Which of 15 films with (110) faces had an electron affinity of 3.206 eV, within 0.090 eV? We calculated one candidate after another with PBE in VASP. Earlier calculations had given the band gap for every candidate, as listed below.

```
candidate	crystal structure	film	band gap (eV)
Y2Si2SO6(110)	–	11 Å, S at the surface	4.21
PbSnS2(110)	Pmc2_1	5.9 Å	1.17
YNbO4(110)	C2/c	9.6 Å	3.49
SiGe(110)	zinc blende	15.9 Å, H-capped	0.93
AlAs(110)	zinc blende	8.0 Å	1.16
Si2N2O(110)	Cmc2_1	9.4 Å	3.55
Mg3ZnO4(110)	P4/mmm	10.7 Å	2.35
NaLaO2(110)	I4_1/amd	5.1 Å	1.14
KBH4(110)	F-43m	9.5 Å	5.29
Ga2AsP(110)	Pmc2_1	10.3 Å	1.24
In2SbP(110)	–	8 Å, Sb at the surface	0.64
Sn2H(110)	–	9 Å, H-capped, H at the surface	0.32
ZnSiP2(110)	I-42d	9.6 Å	1.00
SiC(110)	zinc blende	12.4 Å, H-capped	1.82
Mg3Zn2O5(110)	I4/mmm	4.3 Å	2.06
```

Earlier results for films with (110) faces showed that those with a larger band gap mostly had a smaller electron affinity, and this guided the choice.

The search began with Y2Si2SO6(110), at 2.409 eV. The value fell short of the target, so we moved to a smaller band gap and took YNbO4(110) (3.49 eV), which gave 1.941 eV. Contrary to the rule of thumb, YNbO4(110) took the result further from the target. The band gap alone did not decide the outcome, and we continued. Since the result was too low, we chose SiC(110), with a smaller band gap of 1.82 eV. It gave 3.248 eV. With this result the crystal was identified, and the search was complete.